Which of 15 sheets that contain zirconium has a work function of 6.126 eV, within 0.060 eV? The candidates are calculated one by one with PBEsol in Quantum ESPRESSO 7.5. The table below gives, for each candidate, the mean nearest-neighbour distance from earlier calculations.

| candidate | mean nearest-neighbour distance (Å) |
|---|---|
| ZrWS4 | 2.445 |
| ZrTaTe2S2 | 2.593 |
| Zr2TiWSe8 | 2.572 |
| ZrHfTiSe6 | 2.586 |
| ZrSnSe2S2 | 2.582 |
| ZrTeSe | 2.737 |
| ZrWSe4 | 2.566 |
| ZrTe2 | 2.881 |
| Zr2TeSe3 | 2.709 |
| Zr3TiSe8 | 2.608 |
| Zr4Te3SeS4 | 2.626 |
| ZrTiSe4 | 2.574 |
| ZrMoS4 | 2.436 |
| ZrTi3Se4S4 | 2.462 |
| ZrPbPBr | 2.653 |

For sheets that contain zirconium, earlier results indicate that the work function is mostly smaller where the mean nearest-neighbour distance is larger. The choice of the next candidate follows this.

The search begins with ZrTaTe2S2, which gives 4.731 eV.

With the value too low, ZrMoS4 is chosen next for its smaller mean nearest-neighbour distance of 2.436 Å. Its result is 6.160 eV.

The search is complete, since this crystal meets the target, 6.126 eV.